You vary the pressure for Al2SbP (R3m) until its mean nearest-neighbour distance comes to 2.384 Å within 0.004 Å. The calculations run in SIESTA with PBEsol. You can run the calculation only at 0, 2, 4, 6 and 8 GPa.

You start at 2 GPa and obtain 2.440 Å. The current value is too high. From physics we know that pressure usually brings the atoms closer together, so 4 GPa is the sensible next choice. It yields 2.420 Å.

The last two runs, joined by a straight line, suggest about 7.6 GPa. The closest available choice is 8 GPa, and it yields 2.386 Å. The value is within the tolerance, and the search ends after three runs.